Calculations with PBE in GPAW are used to track down the strain along [0001] under uniaxial stress at which the uniaxial stress of CuPt (R-3m) comes to -2.39 GPa, allowing a margin of 0.50 GPa. Because runs can only be performed at -2, -1, +1 and +2 %, the question comes down to choosing among these settings.

Starting at +1 %, the calculation returns 2.56 GPa. It is known that more stretching needs more tensile stress. Since the value found so far is too high, the search shifts accordingly to -1 %, where the result is -2.69 GPa. That is within the tolerance, so the search ends there, after two runs. Between the runs, the value would hit exactly -2.39 GPa at about -0.89 %.